Calculations with rigid-ion Morse in LAMMPS locate the biaxial strain in the (001) plane at which the in-plane stress of MgZnO2 (Pmn2_1) comes to -3.33 GPa, accepting a deviation of 0.30 GPa. We compute this quantity only at -2, -1, +1 and +2 %.

The search begins at -1 %, which yields -1.62 GPa.

Because more stretching needs more tensile stress and the present value is too high, we choose -2 % as the next setting. It gives -3.50 GPa. The value at -2 %, -3.50 GPa, satisfies the target, so we stop after two runs.